Calculations with LDA in VASP are made for one candidate at a time, to find which of 11 crystals with the antifluorite structure has a maximum zone-centre phonon frequency without LO shift of 161 cm⁻¹ within 10 cm⁻¹. For each candidate, the volume per atom from earlier calculations is shown in the table.

| candidate | volume per atom (Å³) |
|---|---|
| Li2S | 14.4 |
| In2Au | 22.6 |
| Mg2Sb | 26.1 |
| K2Se | 34.7 |
| V2Co | 13.3 |
| Cd2Ge | 22.0 |
| Na2S | 21.6 |
| Li2O | 7.6 |
| Al2Cu | 15.3 |
| Be2Si | 11.9 |
| K2S | 31.1 |

It is known from earlier results for crystals with the antifluorite structure that the maximum zone-centre phonon frequency without LO shift is mostly lower when the volume per atom is larger. The search is directed accordingly.

Li2O is calculated first and yields 561 cm⁻¹.

As the value is too high, K2Se is calculated next, its volume per atom being larger at 34.7 Å³. The result is 133 cm⁻¹.

Linear estimation from the last two results gives a volume per atom of about 32.9 Å³. The nearest remaining candidate, K2S (31.1 Å³), is calculated and gives 182 cm⁻¹.

The search ends without a match. The volume per atom of the wanted crystal is placed between 31.1 Å³ and 34.7 Å³ by the results so far and by the rule that guided the search. None of the candidates not yet tried lies in that range. Closest was K2S, at 182 cm⁻¹.